At which thickness of a film with (110) faces does the surface energy of AlAs (zinc blende) reach 1.126 J/m², within 0.002 J/m²? We answer this with revPBE+D3(BJ) calculations in CP2K. The search is limited to 4, 8, 12 and 16.1 Å. Runs at other settings are not possible.

Starting at 16.1 Å yields 1.130 J/m². The first run used an end setting and gave a value that was too high. Only settings on one side remain. The next is 12 Å, which gives 1.126 J/m². This is within the tolerance, so the search ends.